Which biaxial strain in the (001) plane brings the strain normal to the plane of BaAu2PbO4 (C2/m) to 0.84 % within 0.20 %? Runs with PBE in the unnamed plane-wave code answer this. The search is limited to -1.5, -0.75, +0.75 and +1.5 %. Runs at other settings are not possible.

The first run, at +1.5 %, gives -1.56 %.

So far the result is too low. We know that a crystal that is stretched in a plane usually gets thinner across it. This points to +0.75 %, which gives -0.77 %.

A linear estimate from the last two runs points to about -0.78 %. We run the nearest setting, -0.75 %, and get 0.78 %.

That is close enough to 0.84 %. The search stops after three runs.